## Screening crystals of space group P6_3/mmc that contain oxygen for a target minimum direct gap

The search covers 8 crystals of space group P6_3/mmc that contain oxygen. For each candidate, VASP 6.6.1 calculates the minimum direct gap with r2SCANh. The target is 6.85 eV, with a tolerance of 0.05 eV. Structure relaxation was done in a separate step with PBEsol. The table below gives the known mean atomic mass of each candidate.

```json
[
  {"candidate": "SiO2", "mean atomic mass (u)": 20.0},
  {"candidate": "InCuO2", "mean atomic mass (u)": 52.6},
  {"candidate": "GaCuO2", "mean atomic mass (u)": 41.3},
  {"candidate": "TiO2", "mean atomic mass (u)": 26.6},
  {"candidate": "AlCuO2", "mean atomic mass (u)": 30.6},
  {"candidate": "YCuO2", "mean atomic mass (u)": 46.1},
  {"candidate": "ScGaO3", "mean atomic mass (u)": 32.5},
  {"candidate": "SnO2", "mean atomic mass (u)": 50.2}
]
```

Earlier results cover crystals of space group P6_3/mmc that contain oxygen. They show that a higher mean atomic mass mostly comes with a smaller minimum direct gap. The workflow uses this to pick candidates. The search begins with TiO2, which gives a minimum direct gap of 4.63 eV. The value is too low. SiO2 is calculated next, because its mean atomic mass of 20.0 u is lower. The result is 6.85 eV. This is the crystal the search was looking for. It was found after two runs.